## Adjusting the strain along [100] under uniaxial stress to set the density of TiNbMo2 (Imm2)

The question here is at which strain along [100] under uniaxial stress the density of TiNbMo2 (Imm2) reaches 8.462 g/cm³, within 0.005 g/cm³. We answer it with r2SCAN calculations in VASP. Only the settings -1.6, -0.8, 0, +0.8 and +1.6 % can be computed, and the search is restricted to these values.

We start at +0.8 % and obtain 8.437 g/cm³. The result so far is too low, and stretching a crystal usually lowers its density. On that basis the search continues with −0.8 %, which returns 8.488 g/cm³.

Drawing a straight line through the last two results, we expect the target at about +0.02 %. The nearest setting we can use is 0 %, and it gives 8.462 g/cm³. That is close enough to the target of 8.462 g/cm³, and the search stops after three runs.